Biaxial strain in the (0001) plane required for a specified minimum direct gap in Sc4GeTe7 (P-3m1)

At which biaxial strain in the (0001) plane does the minimum direct gap of Sc4GeTe7 (P-3m1) come to 1.167 eV, within 0.005 eV? Calculations with LAK in VASP answer this. The geometries used here come from an earlier relaxation with rev-vdW-DF2. Runs are available only at the following settings: -1.6, -0.8, 0, +0.8 and +1.6 %.

Run 1 at 0 %: 1.147 eV. The result is below the target. A second run at +0.8 % is needed to see which way to go, and it gives 1.136 eV.

The last two runs, joined by a straight line, give an estimate of about -1.45 %. The next run is at -1.6 %, the nearest setting available, and gives 1.193 eV. A straight line through the last two runs reaches the target at about -0.51 %. The nearest available setting is -0.8 %, which gives 1.169 eV. This is within tolerance of the target, and the search ends.